## The biaxial strain in the (001) plane that gives Co2P (antifluorite) a chosen density

At which biaxial strain in the (001) plane does the density of Co2P (antifluorite) reach 7.39 g/cm³? A deviation of 0.01 g/cm³ is allowed. The runs use PBEsol in the unnamed code. The settings at which a calculation may be performed are restricted to 0, +0.75, +1.5 and +2.25 %.

The first run is at +1.5 %. It gives 7.32 g/cm³. So far the result was too low. It is known that stretching a crystal usually lowers its density. That pointed to 0 % as the next setting. The run gave 7.47 g/cm³. Draw a straight line through the last two results. It meets the target near +0.80 %. The closest setting is +0.75 %, which gives 7.39 g/cm³. The value is close enough to the target. No further runs are needed.